The question is which strain along [0001] under uniaxial stress brings the transverse strain of Al2GaSb3 (P3m1) to 0.34 %, within 0.05 %. Calculations with PBE in VASP answer it. Runs are possible only at -2.4, -1.2, +1.2 and +2.4 %.

The first run, at -1.2 %, gives 0.24 %.

So far the result is too low. Since a crystal that is stretched in one direction usually shrinks across it, the next setting is -2.4 %. It gave 0.49 %.

Settings -2.4 % and -1.2 % are neighbours. Their results enclose 0.34 %. Neither is within the tolerance. The nearest result belongs to -1.2 %: 0.24 %. A linear estimate gives about -1.7 %.